### Finding the pressure that gives Cd4TeSeS2 (Pm) the wanted lattice parameter c

We looked for the pressure at which the lattice parameter c of Cd4TeSeS2 (Pm) comes to 7.323 Å, give or take 0.005 Å. All runs were done with PBEsol in VASP 6.6.1. We only have calculations at 0, 0.5, 1, 1.5 and 2 GPa, so those are the settings to choose from.

The search begins at 1 GPa, with a result of 7.365 Å. So far the result is too high. We know that pressure usually shortens the lattice parameters, so the search moves to 1.5 GPa. That run gives 7.342 Å. Drawing a straight line through the last two results puts the target near 1.91 GPa. The nearest setting we can use is 2 GPa, with a result of 7.320 Å. That is within the tolerance, so the search stops here.